## Finding the biaxial strain in the (0001) plane that gives Co3NiSi4 (R3) a prescribed volume per atom

For Co3NiSi4 (R3), the volume per atom depends on the biaxial strain in the (0001) plane. The aim is to find the setting that gives 10.406 Å³ within a tolerance of 0.020 Å³, and PBEsol calculations in VASP 6.6.1 are used for this. Calculations can be carried out at the following settings only: -3, -2, -1 and 0 %.

First, the calculation is carried out at -1 %. The result is 10.534 Å³. It is known that stretching a crystal usually gives it more volume. With the current value too high, the setting is therefore moved to -2 %, and 10.408 Å³ is obtained. This value is accepted, as it lies within the tolerance of the target.